Goal: an effective hole mass of 1.134 mₑ (tolerance 0.040 mₑ) among 15 crystals that contain mercury. Method: PBE in VASP 6.6.1, one candidate per run.

I start from the minimum direct gap of the candidates, which earlier calculations have already determined. The values are listed below.

<table>
<tr><th>candidate</th><th>minimum direct gap (eV)</th></tr>
<tr><td>Lu2HgS4 (spinel)</td><td>0.4</td></tr>
<tr><td>MgZn2Hg3S6 (P3m1)</td><td>0.4</td></tr>
<tr><td>HgPb3Se2S2 (Cm)</td><td>1.1</td></tr>
<tr><td>ZrHgB2O6 (R-3)</td><td>3.0</td></tr>
<tr><td>Cd3HgS4 (P3m1)</td><td>0.5</td></tr>
<tr><td>AgHgAsS3 (Cc)</td><td>1.3</td></tr>
<tr><td>MgHgS2 (P-4m2)</td><td>1.1</td></tr>
<tr><td>Mg3Zn2Hg3S8 (C2/m)</td><td>1.6</td></tr>
<tr><td>Cd3HgSe2S2 (Pm)</td><td>0.2</td></tr>
<tr><td>BaHgPbSe3 (P-6)</td><td>1.1</td></tr>
<tr><td>Hg2Pb2Se3S (Pm)</td><td>0.5</td></tr>
<tr><td>Mg2HgS3 (P6_3mc)</td><td>1.1</td></tr>
<tr><td>ZnCdHgS3 (Cm)</td><td>0.6</td></tr>
<tr><td>Zn4HgTe5 (Imm2)</td><td>0.5</td></tr>
<tr><td>Be2CdHgSe4 (P3m1)</td><td>0.6</td></tr>
</table>

For crystals that contain mercury, earlier results show that a larger minimum direct gap mostly goes with a larger effective hole mass, and I choose the next candidate on that basis.

1. Starting candidate: Cd3HgSe2S2, result 0.127 mₑ.
2. The result is below the target. Next came Mg3Zn2Hg3S8, with a larger minimum direct gap of 1.6 eV, which gave 0.622 mₑ.
3. By a linear estimate from the last two results, the target corresponds to a minimum direct gap near 3.0 eV. The closest candidate left is ZrHgB2O6, at 3.0 eV. It gave 1.099 mₑ.

This is the crystal the search was meant to find, and no further candidates need checking.